## Target volume per atom of MgGa2O4 (spinel) via control of biaxial strain in the (001) plane

This search determines the biaxial strain in the (001) plane that brings the volume per atom of MgGa2O4 (spinel) to 10.95 Å³, within 0.01 Å³. Calculations use PBE and are performed in CP2K. Runs are available only at the following settings: -3, -2, -1 and 0 %.

At -2 %, the calculated value is 10.77 Å³.

The current result is too low. It is known that stretching a crystal usually gives it more volume. Accordingly, -1 % is chosen next. Result: 10.86 Å³.

A straight line through the two most recent results crosses the target at approximately 0.0 %. Calculated at 0 %: 10.95 Å³.

The result agrees with the target of 10.95 Å³ within the tolerance. The search is complete after three runs.

Summary of all runs, in the order carried out:

| strain (%) | volume per atom (Å³) |
|---|---|
| -2 | 10.77 |
| -1 | 10.86 |
| 0 | 10.95 |